Target: a minimum direct gap of 4.139 eV ± 0.100 eV, among 9 crystals of space group R3. Each minimum direct gap is calculated individually with LDA in GPAW 26.7.0. The crystal structures were relaxed beforehand with r2SCAN.

Known values of the mean atomic mass for the candidates:

| candidate | mean atomic mass (u) |
|---|---|
| NaTi2BiO6 | 42.4 |
| Ge7C5 | 47.4 |
| YAl2GaO6 | 30.9 |
| Li2ZrSO6 | 23.3 |
| LuAlGa2S6 | 53.4 |
| Zn2SiSnO6 | 37.4 |
| TaNbAg2O6 | 58.6 |
| BaScNbPbO6 | 57.8 |
| YAl3O6 | 26.6 |

In earlier results for crystals of space group R3, the minimum direct gap is mostly smaller where the mean atomic mass is higher. The search relies on this within these crystals.

First, BaScNbPbO6 is calculated, giving a minimum direct gap of 2.718 eV. Since the value is too low, we choose NaTi2BiO6, whose mean atomic mass is lower at 42.4 u. The result is 2.711 eV. This runs against the rule of thumb. The result for NaTi2BiO6 lies further from the target, so the mean atomic mass does not tell the whole story. Since the value is too low, we choose YAl3O6, whose mean atomic mass is lower at 26.6 u. The result is 5.036 eV. A straight line through the last two results puts the target at a mean atomic mass of about 32.7 u. Of the remaining candidates, YAl2GaO6 comes nearest (30.9 u) and gives 4.139 eV. It is the crystal that was looked for, found after four runs.